Search over strain along [001] under uniaxial stress for a target band gap of AlAs (zinc blende)

The aim was to find the strain along [001] under uniaxial stress at which the band gap of AlAs (zinc blende) reached 1.63 eV, within 0.01 eV. Each run was a PBE calculation in PySCF 2.15.1. The calculations could be set up only at the following settings: 0, +1.5, +3 and +4.5 %.

The search began at 0 %, which gave 1.69 eV. The value from the first run, made at the edge of the available settings, was too high. This left settings on one side only. +1.5 % came next and gave 1.63 eV. This met the target within the tolerance. In all, two runs were made.